# Finding the share of Te replaced by Se that gives IrTe2 (C2/m) the lattice parameter b I want

The question is at which share of Te replaced by Se the lattice parameter b of IrTe2 (C2/m) reaches 4.07 Å, within 0.01 Å, and PET-OMat-S calculations in UPET are used to find it. We can run the calculation at 0, 16.7, 50, 83.3 and 100 % and at no other setting.

The first run, at 50 %, gives 3.95 Å. That is lower than wanted. To find out in which direction to move, a second run was done at 100 %, with the result 3.80 Å. A straight line through the last two runs reaches the target at about 10 %. The nearest available setting is 16.7 %, which gives 4.03 Å. A linear estimate from the last two results points to roughly 2 %. Running at 0 %, the nearest setting to that, gives 4.07 Å. This is close enough to the target of 4.07 Å, and the search ends after four runs.